Calculations with PBE in Quantum ESPRESSO are used to find, among 16 films with (100) faces, a crystal with an ionisation energy of 5.26 eV, within 0.10 eV. The candidates are treated one at a time. Structural relaxation had been carried out beforehand with PBEsol, and the resulting structures were used without further change.

Values of the band gap, obtained in earlier calculations, are available for all candidates and are given below.

```
candidate          crystal structure                     film  band gap (eV)
Hf2SeO3(100)                       –  10 Å, Se at the surface          0.854
In5As2P3(100)                  I-4m2                    8.4 Å          1.074
Ga2O3(100)                         –  12 Å, Ga at the surface          2.298
ZnGeN2(100)                   Pna2_1                    8.2 Å          1.204
Pb3TeSeS(100)                   I4mm                    8.7 Å          0.737
Si2Ge2AsN3O2(100)                  –  10 Å, As at the surface          1.461
SiGe(100)                       Pmma          9.8 Å, H-capped          1.097
Sc2GeTe3Se(100)                 Imm2                    8.6 Å          0.382
AlB2N3(100)                    I-4m2                    8.1 Å          1.478
HfO2(100)                   P4_2/nmc                    8.9 Å          3.218
HfSiO4(100)                   P4/nbm                   10.1 Å          4.142
GaPO4(100)                       I-4                    9.9 Å          3.333
Si3GeSn2(100)                  I-4m2          8.3 Å, H-capped          0.885
ZrHfO4(100)                     Pmmn                    7.1 Å          3.567
MgSiO3(100)                        –  10 Å, Si at the surface          3.262
NaLiAsPN4(100)                   I-4                   12.4 Å          1.189
```

Among films with (100) faces, a larger band gap has generally been found to accompany a higher ionisation energy in earlier results. The selection of candidates is guided accordingly.

For MgSiO3(100), the first crystal considered, the ionisation energy comes out as 6.50 eV. To lower the result, a candidate with a smaller band gap is selected, namely AlB2N3(100) (1.478 eV). It yields 5.35 eV. As this value is within the tolerance of the target, the search is concluded, and this crystal is the one sought.